Search log for InI (Cmcm): which strain along [010] under uniaxial stress gives a transverse strain of 0.121 %, with a tolerance of 0.030 %? Each point is an r2SCAN calculation in VASP 6.6.1. Runs can be done at -1.6, -0.8, +0.8 and +1.6 % only.

Starting point +1.6 % yields -0.234 %. Current result is too low, and a crystal that is stretched in one direction usually shrinks across it. That points to +0.8 %, which comes out at -0.119 %. A straight line through the last two runs reaches the target near -0.87 %. The nearest available setting is -0.8 %, which gives 0.142 %. Close enough to 0.121 %. Done after three runs.